**Which of the crystals that contain sodium has the wanted transverse speed of sound**

MACE-MPA-0 calculations in MACE 0.3.16 are run one candidate at a time to find which of 12 crystals that contain sodium has a transverse speed of sound of 2.92 km/s, within 0.04 km/s. Earlier calculations give the volume per atom for each candidate, as listed below.

<table>
<tr><th>candidate</th><th>structure</th><th>volume per atom (Å³)</th></tr>
<tr><td>Na4GeO3</td><td>Cc</td><td>16.0</td></tr>
<tr><td>NaLiHf4Bi2O12</td><td>Pm</td><td>13.2</td></tr>
<tr><td>Na2ClF</td><td>P4/mmm</td><td>19.1</td></tr>
<tr><td>NaSn2BiO6</td><td>C2/m</td><td>16.9</td></tr>
<tr><td>Na2Li2Ta3NbO12</td><td>R3</td><td>11.8</td></tr>
<tr><td>Na2GeS3</td><td>Cmc2_1</td><td>25.7</td></tr>
<tr><td>NaLiCu2O4</td><td>P-1</td><td>11.1</td></tr>
<tr><td>Na6BiSbO8</td><td>P2</td><td>13.2</td></tr>
<tr><td>NaLi2CuO2</td><td>I4mm</td><td>12.1</td></tr>
<tr><td>Na2MgSi2O6</td><td>R-3</td><td>12.5</td></tr>
<tr><td>NaBiO3</td><td>R3c</td><td>13.8</td></tr>
<tr><td>CsRbNa4B2O6</td><td>Pmm2</td><td>14.7</td></tr>
</table>

Earlier results for crystals that contain sodium show that those with a larger volume per atom mostly have a lower transverse speed of sound, and this guides the choice.

The search begins with Na4GeO3, which gives 2.76 km/s. Too low. Next comes CsRbNa4B2O6, whose volume per atom is smaller at 14.7 Å³, and it gives 2.40 km/s. The result for CsRbNa4B2O6 moved away from the target, against the rule of thumb, so volume per atom is not all that counts. The search goes on. Since the result is too low, NaLiCu2O4 is chosen for its smaller volume per atom (11.1 Å³). It gives 2.95 km/s. Here the result falls within the tolerance, identifying this crystal as the one looked for.